Control of minimum direct gap in WO3 (ReO3 type) by biaxial strain in the (001) plane

Using FLEUR at the PBE level, we search for the biaxial strain in the (001) plane at which WO3 (ReO3 type) attains a minimum direct gap of 1.477 eV, to within 0.010 eV. All structures had been optimised with PBEsol before the present calculations. No settings other than 0, +1, +2 and +3 % were included in the calculations.

The first calculation, at 0 %, gives 1.683 eV. With the extreme setting yielding an excessive value in the first run, the remaining candidates all lie on a single side. The subsequent calculation at +1 % returns 1.632 eV.

Moving further in the same direction, to +3 %, is required, as the last step did not go far enough. The result is 1.477 eV. The result agrees with 1.477 eV to within the tolerance, so the search ends here, after three runs in total.